This search looks for the biaxial strain in the (110) plane that brings the volume per atom of Zn2SeS (P-4m2) to 20.99 Å³ within 0.01 Å³, using SIESTA with revPBE+D3. You can choose from 0, +0.8, +1.6 and +2.4 %. Other settings cannot be run.

We start at +2.4 % and get 21.04 Å³.

Running +1.6 % next gives 20.99 Å³. This setting was chosen because the value was too high and stretching a crystal usually gives it more volume.

Since the value is within the tolerance, the workflow stops at this point.